This section shows how to search a set of 12 crystals that contain sulfur for an effective hole mass of 0.301 mₑ, within 0.030 mₑ. The effective hole mass of each candidate is calculated in turn with PBE in VASP. We start from earlier calculations, which provide the minimum direct gap of each candidate. The following table summarizes them.

```
candidate,structure,minimum direct gap (eV)
Sc2ZrS2N2,P-6m2,0.8
LiAl5S8,F-43m,2.2
ZnHgPb6S8,P2/m,1.0
CdPb5Se2S4,C2/m,0.9
K3SbS4,Cmc2_1,2.2
Mg6SeS5,P3m1,2.7
Zn6TeS5,Cm,0.8
AlGaS3,R32,1.5
In2CdS4,spinel,1.1
MgPb4Se4S,I4mm,0.7
ZrPbS3,Pnma,1.4
Zn5Te2Se2S,R3m,0.4
```

To choose among the candidates, we can draw on earlier results for crystals that contain sulfur. In these, crystals with a larger minimum direct gap mostly have a larger effective hole mass.

A first calculation is made for ZnHgPb6S8. The result is 0.627 mₑ. The result exceeds the target. Following the rule of thumb, we move to a smaller minimum direct gap and calculate Zn5Te2Se2S, whose minimum direct gap is 0.4 eV. The result is 0.199 mₑ. The last two results define a straight line, which reaches the target at a minimum direct gap of approximately 0.5 eV. The remaining candidate nearest to this is MgPb4Se4S, with 0.7 eV, and it gives 0.276 mₑ. Since the value lies within the tolerance, this is the crystal we set out to find. In total the search required three runs.